## Using the strain along [100] under uniaxial stress to reach a target mean nearest-neighbour distance for Mo10Si3Ge3 (Fmm2)

Here we want to know what strain along [100] under uniaxial stress brings the mean nearest-neighbour distance of Mo10Si3Ge3 (Fmm2) to 2.535 Å, within a tolerance of 0.001 Å. Each step is a calculation with PET-OMat-S using UPET. Before you choose, check which settings are available. The calculations exist only for -3.6, -2.4, -1.2 and 0 %.

To begin, a run at 0 % yields 2.542 Å. So far the value is too high. Since stretching a crystal usually moves its atoms apart, the next setting should lie on the side this points to, so we try -2.4 %. It gives 2.535 Å. We are now within the tolerance, which ends the search after two runs.